Calculations with GPAW at the PBEsol level are applied to 10 films that contain lutetium, one at a time, to find a crystal whose ionisation energy is 4.115 eV within 0.050 eV.

Previous calculations have established the band gap for each candidate, and the table that follows gathers these results.

\begin{tabular}{lrrr}
\hline
candidate & crystal structure & film & band gap (eV) \\
\hline
LaLuCO(11-20) & R3m & 7.1 Å & 0.70 \\
LaLuY2O6(010) & – & 8 Å, Lu at the surface & 2.64 \\
LuScNi2Sb2(11-20) & R3m & 4.3 Å & 0.30 \\
Lu2BiP(11-20) & R-3m & 4.0 Å & 0.67 \\
LuZnCuAs2(11-20) & P3m1 & 8.1 Å & 0.51 \\
LuYSc3N5(100) & – & 10 Å, Lu at the surface & 0.25 \\
CsLuS2(11-20) & P6\_3/mmc & 3.9 Å & 2.89 \\
LuCuS2(11-20) & P3m1 & 5.7 Å & 1.23 \\
La2LuYO6(11-20) & P3m1 & 7.5 Å & 2.87 \\
LuNiP(110) & half-Heusler & 4.1 Å & 0.16 \\
\hline
\end{tabular}

Earlier results for films that contain lutetium show that those with a larger band gap mostly have a higher ionisation energy, and this trend guided the choice of candidates.

Calculated first, LuCuS2(11-20) has an ionisation energy of 4.700 eV. The value lies above the target, which points to a candidate whose band gap is smaller. For LuScNi2Sb2(11-20), with 0.30 eV, the result is 3.734 eV. Drawing a straight line through the two most recent results places the target at a band gap of roughly 0.67 eV, which leads to Lu2BiP(11-20) (0.67 eV) and a result of 4.471 eV. Joining the last two results by a straight line suggests a band gap near 0.49 eV. The nearest remaining candidate is LuZnCuAs2(11-20), with 0.51 eV, for which the result is 4.140 eV. The crystal thus satisfies the requirement, and the search concluded after four runs.